## Screening crystals that contain niobium for a chosen value of the density

The question here is which of 8 crystals that contain niobium has a density of 6.2 g/cm³, within 0.5 g/cm³. The density is calculated for one candidate at a time with PBEsol in VASP.

The mean atomic mass is already known for every candidate and is listed below.

| candidate | mean atomic mass (u) |
|---|---|
| LiNbO3 (P4/mbm) | 29.6 |
| NbPt4W6Mo (Pm) | 172.7 |
| ZrNbSnPbO6 (Imm2) | 60.6 |
| NbW5 (Cmmm) | 168.7 |
| MgNbAl2O6 (R32) | 26.7 |
| NbV2IrO8 (Cmmm) | 42.9 |
| Nb2Ge (CdI2 type) | 86.1 |
| NbAlRhRu (P4mm) | 81.0 |

As earlier results for crystals that contain niobium show, those with a higher mean atomic mass tend to have a higher density, which serves as a guide in choosing candidates.

1. The first candidate is NbAlRhRu, with a density of 9.4 g/cm³.
2. To bring the value down, the next candidate is NbV2IrO8, whose mean atomic mass is lower at 42.9 u. The result is 6.9 g/cm³.
3. From a straight line through the last two points, a mean atomic mass of about 32.2 u should meet the target. The nearest candidate left is LiNbO3, at 29.6 u, giving 4.4 g/cm³.

After three runs, the search ends without a match. Going by the results so far and the rule that guided the search, the wanted crystal should have a mean atomic mass between 29.6 u and 42.9 u, yet none of the untried candidates falls in that range. The closest result was that of NbV2IrO8, with 6.9 g/cm³.